### Adjusting the pressure to set the density of ScAl2BiO6 (I-42m)

This section describes a search: at which pressure does the density of ScAl2BiO6 (I-42m) come to 6.83 g/cm³, within 0.02 g/cm³? The calculations were done with PET-OMAD-S+D3(BJ), using UPET. We can run the calculation at 0, 4, 8 and 16 GPa, and at no other setting.

The first run, at 8 GPa, gives 7.07 g/cm³. The result so far is too high, and pressure raises the density. On that basis the search continues with 0 GPa, which returns 6.83 g/cm³. With this result inside the tolerance, the search is complete. It took two runs in total.